We now ask at which pressure the density of TaN (WC type) reaches 15.511 g/cm³, to within 0.020 g/cm³, and we answer this with calculations using r2SCAN in the unnamed code. Here the choice is limited: a run can be performed at 0, 3, 6 and 12 GPa, and at no other setting.

The first run, at 0 GPa, gives 15.033 g/cm³. We know that pressure raises the density. With the current value too low, this points us toward 3 GPa, and the run there gives 15.156 g/cm³. Fitting a straight line to the last two points, we expect the target at about 11.7 GPa, so the next run is at 12 GPa, the nearest available setting. It yields 15.509 g/cm³. That falls within the tolerance, so no further runs are needed, and the search is complete after three runs.